This search concerns Al2PN (P3m1) and its ionisation energy. The target is 5.276 eV, with a tolerance of 0.030 eV. The setting to vary is the thickness of a film with (11-20) faces, and the runs use SCAN in VASP 6.6.1. Before these calculations, the structures were relaxed with another method. That method was PBE. Runs can be carried out at 3.5, 5.2, 7 and 8.7 Å and at no other settings.

A first calculation at 3.5 Å yields 5.963 eV. With the starting setting at the edge of what is available and its result above the target, the search can only proceed in one direction. It moves to 5.2 Å, where the calculation returns 5.608 eV. The last step helped but did not go far enough. The next run, at 8.7 Å, goes further. It gives 5.292 eV. This value is close enough to 5.276 eV. The search ends after three runs.